### Selecting a crystal from the films with (010) faces by its ionisation energy

Among 12 films with (010) faces, we searched for one with an ionisation energy of 5.025 eV, within 0.100 eV, calculating one candidate at a time with VASP at the LDA level. The following table collects the band gaps of the candidates, which are known from earlier calculations.

```
candidate,crystal structure,film,band gap (eV)
Ga2InAs3(010),Imm2,18.3 Å,0.6
TiSiO4(010),Cmmm,15.6 Å,0.8
K2PtS2(010),Immm,13.7 Å,0.6
HfSiO4(010),Cmmm,12.9 Å,1.5
Sc2TiSiO7(010),Cm,4.3 Å,3.2
Al3GaSbAs3(010),Cm,8.1 Å,0.9
Zn2CdHg2Te5(010),Cm,8.8 Å,1.1
AlIn2Sb2As(010),Imm2,13.2 Å,0.5
YTaO4(010),P2/c,10.7 Å,4.2
Sb4Te3S3(010),C2/m,8.1 Å,0.8
LuTaO4(010),Pc,15.1 Å,3.7
ZrHfO4(010),Pmmn,3.5 Å,3.6
```

The choice among the candidates is guided by earlier results for films with (010) faces, in which a larger band gap mostly came with a higher ionisation energy.

The first candidate is ZrHfO4(010), with a calculated ionisation energy of 6.331 eV. With the result above the target, we turned to HfSiO4(010), whose band gap of 1.5 eV is smaller, and found 7.546 eV. The value for HfSiO4(010) departs further from the target, against the expected trend, so the band gap is evidently not the only factor. Being too high, this led us to a candidate with a smaller band gap, namely AlIn2Sb2As(010) (0.5 eV), for which the calculation gives 4.771 eV. The value lies below the target, and the next candidate, TiSiO4(010), has a larger band gap of 0.8 eV. It yields 7.820 eV. The value lies above the target, and the next candidate, Ga2InAs3(010), has a smaller band gap of 0.6 eV. It yields 5.035 eV. Since this lies within the tolerance, this crystal is the one that was looked for, and five runs were needed in all.